Screening of crystals of space group I4/mmm that contain oxygen for a specified minimum direct gap

We sought to identify which of 13 crystals of space group I4/mmm that contain oxygen has a minimum direct gap of 4.258 eV, to within 0.100 eV, by calculating the minimum direct gap of one candidate at a time with r2SCAN in VASP. The volume per atom of each candidate, as obtained in earlier calculations, appears in the table below.

| candidate | volume per atom (Å³) |
|---|---|
| Sc2TeO2 | 16.324 |
| Y2TeO2 | 19.197 |
| La2MgO4 | 13.521 |
| Sr4As2O | 27.574 |
| Ca4Bi2O | 26.552 |
| La2TeO2 | 22.397 |
| Ca2HfO4 | 14.073 |
| Sr2SnO4 | 14.922 |
| Sr4Bi2O | 31.723 |
| Li2La2Si3O10 | 10.345 |
| BaSr2Hf4PbO12 | 14.019 |
| Ca4ZnO5 | 13.112 |
| Lu2MgO4 | 11.482 |

Among crystals of space group I4/mmm that contain oxygen, earlier results show that a larger volume per atom generally goes with a smaller minimum direct gap. This trend guided the choice of candidates. The first candidate, La2MgO4, gave a minimum direct gap of 3.001 eV. The result lies below the target. The next candidate, Li2La2Si3O10, has a smaller volume per atom (10.345 Å³) and gave 4.263 eV. As the value lies within the tolerance, this is the crystal sought, found after two runs.